At which strain along [010] under uniaxial stress does the volume per atom of Al2Ga2SbAs3 (Amm2) reach 25.44 Å³, within 0.02 Å³? Calculations with PET-OMat-S in UPET answer this. Only the settings -0.75, 0, +0.75 and +1.5 % are available for runs.

A first run at 0 % gives 25.25 Å³.

The value so far is too low. It is known that stretching a crystal usually gives it more volume. The next run therefore used +0.75 % and gave 25.35 Å³.

By a linear estimate from the last two runs, the target lies near +1.42 %. The closest setting is +1.5 %. Its result is 25.45 Å³.

This is within the tolerance, and the search ends.